In this example we ask at which pressure the volume per atom of AlBP2 (P-3m1) reaches 14.24 Å³, within 0.01 Å³. We answer the question with calculations using PBE+D3(BJ) in GPAW 26.7.0. In the present case, a calculation can be run at 0, 0.5, 1 and 1.5 GPa only.

At 0 GPa, the calculated value is 14.27 Å³. Our result is too high, and we use what is known to decide the next step. As pressure lowers the volume per atom, the appropriate setting is 1 GPa. With it we obtain 14.12 Å³. The target lies between the results at 0 GPa and 1 GPa, so we next try 0.5 GPa, which lies between them. It gives 14.20 Å³. At this stage we have tried the neighbouring settings 0 GPa and 0.5 GPa. The target of 14.24 Å³ lies between their results, but neither falls within the tolerance, so the search stops here. The nearest result belongs to 0 GPa and equals 14.27 Å³. A linear estimate places the target at roughly 0.21 GPa.